### Selecting from crystals of space group P6/mmm by density

The question is this. Which of 14 crystals of space group P6/mmm has a density of 1.73 g/cm³, within 0.30 g/cm³? The density is calculated for one candidate at a time, with PBE in the unnamed code.

The table gives the mean atomic mass of each candidate. These values are known in advance.

```
candidate  mean atomic mass (u)
Ta2SiI2                  128.76
TaNb2N3                   68.13
Be3Bi                     59.00
In3Mo3Te                 108.56
TiInS3                    51.77
Zn2Bi                    113.25
AlP5                      30.31
W2I                      164.86
Zn5O                      57.15
Hf2SiBr                  116.24
Be4Se3                    38.99
NaMn                      38.96
Cd2CuB2                   62.00
NaS3                      29.79
```

Among crystals of space group P6/mmm, a higher mean atomic mass mostly goes with a higher density. We use this to guide the search.

The first candidate is Be4Se3. Its density comes out as 3.92 g/cm³.

The value is too high. A lower mean atomic mass is called for, so NaS3 comes next (29.79 u). The result is 1.74 g/cm³.

This is the crystal we were looking for.